**Screening of crystals that contain aluminium for a target longitudinal speed of sound**

The task is to find, among 13 crystals that contain aluminium, one whose longitudinal speed of sound equals 2.738 km/s within 0.100 km/s. Each candidate is calculated in turn with UPET at the PET-OMat-S level. Each candidate is listed with its mean atomic mass, which is known beforehand.

```
candidate           mean atomic mass (u)
Al4CuRh5 (P4/mmm)                   68.6
ZrTaAlC (P-3m1)                     77.8
Al6Sb3AsP2 (Cm)                     55.3
Al3GaSb3P (R3m)                     68.4
AlGaCo2 (Heusler)                   53.6
Al5AsP3N (Imm2)                     31.7
HfCr2AlN4 (P2/m)                    45.7
Nb3Al3Ru2 (Pmm2)                    70.2
Sc2Al2InN5 (C2/m)                   32.9
Al5Ni3Cu2 (P4/mmm)                  43.8
Al6SbAs5 (Cm)                       54.9
Al3Ga2InTe6 (Cm)                    91.7
Al3Ni3CuPt (P4mm)                   64.5
```

For crystals that contain aluminium, a lower longitudinal speed of sound has mostly been found together with a higher mean atomic mass in earlier results, and candidates are chosen on this basis. The search is begun with AlGaCo2, for which 6.054 km/s is obtained. The value exceeds the target. Next, Al3Ga2InTe6 is chosen for its higher mean atomic mass (91.7 u), and 2.679 km/s is obtained. The crystal looked for is thus identified, its result matching the target of 2.738 km/s.